Target: a maximum zone-centre phonon frequency without LO shift of 1076.9 cm⁻¹, within 20.0 cm⁻¹. Candidates: 10 crystals that contain oxygen. Each is calculated in turn with LDA, using CP2K 2026.2. From earlier calculations, the candidates have the following mean nearest-neighbour distances:

```
candidate  structure  mean nearest-neighbour distance (Å)
Ti2SiO2        I-4m2                                 1.95
CuBiO2          Pma2                                 1.97
In2BrClO2       Pmm2                                 2.28
GaBO3           R-3c                                 1.50
SnSiO4         F-43m                                 1.65
Y2BiO2        I4/mmm                                 2.45
Zr2N2O        I4/mmm                                 2.02
MgPb3O4       P4/mmm                                 2.22
TiO2          P6_222                                 1.79
GeSnO4          Cmmm                                 1.91
```

Guide: among crystals that contain oxygen, earlier results link a larger mean nearest-neighbour distance with a lower maximum zone-centre phonon frequency without LO shift in most cases.

1. Zr2N2O is calculated first and gives 778.5 cm⁻¹.
2. The value falls short of the target, so the choice moves to a smaller mean nearest-neighbour distance. SnSiO4 (1.65 Å) gives 1085.3 cm⁻¹.

This matches the target of 1076.9 cm⁻¹, so this crystal is the one sought. The search ends after two runs.